**Finding the thickness of a hydrogen-capped film with (110) faces that gives SiGe (zinc blende) the wanted electron affinity**

Let's find which thickness of a hydrogen-capped film with (110) faces brings the electron affinity of SiGe (zinc blende) to 3.07 eV, within 0.02 eV. The calculations use HSE06@PBE in GPAW 26.7.0. We took the structures as relaxed with PBE and then ran the calculations on them. We can only run the calculation at a fixed set of settings, namely 6, 7.9, 9.9 and 11.9 Å.

So first we try 9.9 Å. That gives 3.17 eV. We're above the target, and from one run we can't see which way to go. The next run, at 11.9 Å, gives 3.23 eV. We moved away from the target, so the next run is on the other side, at 6 Å, giving 2.92 eV. The runs at 6 Å and 9.9 Å lie on either side of the target. A setting in between, 7.9 Å, gives 3.08 eV. This result is within the tolerance, which ends the search.

Putting it all together, this table shows each run in the sequence we did them.

| thickness (Å) | electron affinity (eV) |
|---|---|
| 9.9 | 3.17 |
| 11.9 | 3.23 |
| 6 | 2.92 |
| 7.9 | 3.08 |